Target: a density of 9.573 g/cm³ for RuMoN2 (R-3m), within 0.010 g/cm³. Setting to vary: pressure. Each value is calculated with PET-OMat-S in UPET 0.3.1. The setting is limited to a fixed set. It can take 0, 2, 4, 6 and 8 GPa, and nothing in between.

Starting at 0 GPa gives 9.508 g/cm³. The value so far is too low. Since pressure raises the density, the next setting is 2 GPa. It gives 9.571 g/cm³. Close enough. The search stops after two runs.